We have 10 films with (001) faces that contain nitrogen and want one with a minimum direct gap of 0.6 eV, give or take 0.1 eV. Each candidate gets its own PBE calculation in Quantum ESPRESSO. The table below shows the mean nearest-neighbour distance of every candidate, taken from earlier calculations.

| candidate | crystal structure | film | mean nearest-neighbour distance (Å) |
|---|---|---|---|
| Nb3N5(001) | Cmcm | 5.2 Å | 1.9360 |
| MgTiN2(001) | Pnma | 7.1 Å | 1.9502 |
| Sc2AlN3(001) | Immm | 18.5 Å | 2.1078 |
| Sc2InN3(001) | – | 14 Å, In at the surface | 2.2485 |
| ScN(001) | rock salt | 6.8 Å | 2.1990 |
| YN(001) | rock salt | 12.3 Å | 2.3758 |
| Sc4InN5(001) | I4/m | 4.5 Å | 2.1651 |
| LuN(001) | rock salt | 4.7 Å | 2.2079 |
| TaNO(001) | C2/m | 6.4 Å | 1.9408 |
| Sc5PN4(001) | I4/m | 4.8 Å | 2.1616 |

For films with (001) faces that contain nitrogen, earlier results link the two properties in opposite directions: where the mean nearest-neighbour distance is larger, the minimum direct gap is mostly smaller. That pattern steers the search.

1. The first candidate is ScN(001), and its minimum direct gap comes out at 0.2 eV.
2. That is too low, so we pick a crystal with a smaller mean nearest-neighbour distance: Sc2AlN3(001), with 2.1078 Å. It gives 0.8 eV.
3. A linear estimate from the last two results points to a mean nearest-neighbour distance near 2.1382 Å. The closest candidate left is Sc5PN4(001), at 2.1616 Å, which yields 0.6 eV.

With that, the search finds its crystal and ends.